# What biaxial strain in the (0001) plane gives VMoN2 (P6_3/mmc) the volume per atom we are after

The question was at which biaxial strain in the (0001) plane the volume per atom of VMoN2 (P6_3/mmc) reaches 9.509 Å³, to within 0.020 Å³. I've tried to answer it with MACE-MPA-0 calculations in MACE. The set-up only allows runs at -1.6, -0.8, 0, +0.8 and +1.6 %, so I can't check any intermediate values.

The first run, at 0 %, gave 9.400 Å³.

Because stretching a crystal usually gives it more volume, a value that is too low tells you which side of the range to search. I therefore went to +1.6 % and got 9.608 Å³.

Drawing a straight line through the last two results gives about +0.84 % for the target. The closest setting I could use was +0.8 %, and there the result was 9.503 Å³.

That falls within the tolerance, so no further runs were needed.

The table below gathers all of those runs, in the order they were made.

```
strain (%)  volume per atom (Å³)
0                          9.400
1.6                        9.608
0.8                        9.503
```